## Screening crystals that contain sulfur for a target formation energy

The aim here is to find which of 13 crystals that contain sulfur has a formation energy of -0.62 eV/atom within 0.04 eV/atom, calculating the formation energy with PET-OMAD-S in UPET for one candidate at a time.

For every candidate, the table below gives the mean atomic mass, which was known beforehand.

```
candidate           mean atomic mass (u)
Zn3Hg3Se5S (P3m1)                 102.07
HgBiS2 (P3m1)                     118.42
Hg3SeS2 (Cm)                      124.14
K2S (antifluorite)                 36.75
Sn3TeSe3S2 (R3)                    87.20
AlGaSeS2 (Cm)                      47.96
Pb6SeS5 (P-3m1)                   123.54
Cd2SeS (P-4m2)                     83.96
SnPb3S4 (Pmm2)                    108.57
SnS (Pnma)                         75.38
Mg3ZnSe2S2 (C2)                    45.04
AgGaS2 (Amm2)                      60.43
MgS (wurtzite)                     28.18
```

Among crystals that contain sulfur, a higher mean atomic mass has mostly gone along with a higher formation energy in earlier results, which served as a guide in this search.

For SnPb3S4, the first candidate, the calculated formation energy is -0.53 eV/atom.

The value is too high, which points to a crystal with a lower mean atomic mass, and Zn3Hg3Se5S, whose mean atomic mass is 102.07 u, yields -0.42 eV/atom.

The result for Zn3Hg3Se5S moved away from the target, against the rule of thumb, so the mean atomic mass is evidently not all that counts. The search goes on. Being too high, the result leads to Cd2SeS, a candidate with a lower mean atomic mass of 83.96 u. Its calculation gives -0.59 eV/atom.

This crystal meets the target within the tolerance and ends the search.